**Screening crystals that contain magnesium by band gap**

Among 12 crystals that contain magnesium, we look for a band gap of 0.845 eV, within 0.100 eV. Calculations with PBE in Quantum ESPRESSO 7.5 test the candidates one after another. Each candidate has a known formation energy. These values come from earlier calculations and are listed below.

```
candidate,formation energy (eV/atom)
Mg2Hg3SeS4 (R3m),-0.62
MgRh (CsCl type),-0.44
Mg2HfGeO6 (R3),-2.60
MgZnCd2Te4 (Cm),-0.55
SrMgTa2N4 (I-4m2),-0.73
Mg2Zn3S5 (R3m),-1.05
MgZn5Se3S3 (P3m1),-0.85
MgZn2Cd3O6 (Cm),-1.38
Mg3Se2S (P-6m2),-1.22
Mg2WMoO8 (C2),-2.33
MgMnS2 (C2/m),-0.97
SrMg2 (P6_3/mmc),-0.10
```

A rule from earlier results applies to crystals that contain magnesium. Those with a higher formation energy mostly have a smaller band gap. So the formation energy guides the choice. Candidate one is MgRh. Its calculated band gap is 0.000 eV. That is too low. So a crystal with a lower formation energy comes next: MgMnS2, whose formation energy is -0.97 eV/atom. It gives 0.857 eV. The search ends with MgMnS2. Its value of 0.857 eV lies within the tolerance. Total: two runs.